The task is to find the biaxial strain in the (001) plane at which CoPd3Si3Ge (Pm) has a mean nearest-neighbour distance of 2.3596 Å, within 0.0004 Å. For this, calculations are made with LDA in VASP. Calculations can be run only at the following settings: -1, 0, +1 and +2 %.

First, the calculation is run at 0 %, giving 2.3545 Å. A value that is too low has been obtained. As stretching a crystal usually moves its atoms apart, the next run is made at +1 %. This run yields 2.3576 Å. If a straight line is drawn through the last two results, the target is reached at about +1.6 %. The run is made at the nearest available setting, +2 %, and gives 2.3598 Å. This meets the target: at +2 %, a value of 2.3598 Å is obtained.